The aim was to find the biaxial strain in the (001) plane at which the density of CrCoNi2B4 (Pm) reached 7.110 g/cm³, within 0.009 g/cm³. Each run was a MACE-MPA-0 calculation in MACE 0.3.16. Only -1.5, -0.75, 0, +0.75 and +1.5 % were available as settings for the runs.

The first run, at +0.75 %, gave 6.974 g/cm³. The value so far was too low. Since stretching a crystal usually lowers its density, the next run used -0.75 %, which gave 7.066 g/cm³.

The straight line through the two latest points met the target at about -1.47 %. At -1.5 %, the nearest available setting, the result was 7.112 g/cm³. That value was close enough to 7.110 g/cm³, and the search stopped there, having taken three runs.

The table below gives the full list of runs described above, ordered as they were made.

| strain (%) | density (g/cm³) |
|---|---|
| 0.75 | 6.974 |
| -0.75 | 7.066 |
| -1.5 | 7.112 |